## Minimum direct gap of GaInS2 (single layer) versus biaxial strain in its plane: search for a target value

The aim is to find the biaxial strain in its plane at which the minimum direct gap of GaInS2 (single layer) reaches 1.44 eV, within 0.04 eV. Calculations with WC in FLEUR are used. Structural relaxation preceded these calculations and was done with PBE. The available settings are limited to -2, -1, 0, +1 and +2 %.

We start at 0 % and obtain 1.81 eV. Too high, and the direction is not yet known. A probe at +2 % gives 1.46 eV. This lies within the tolerance, and the search is complete.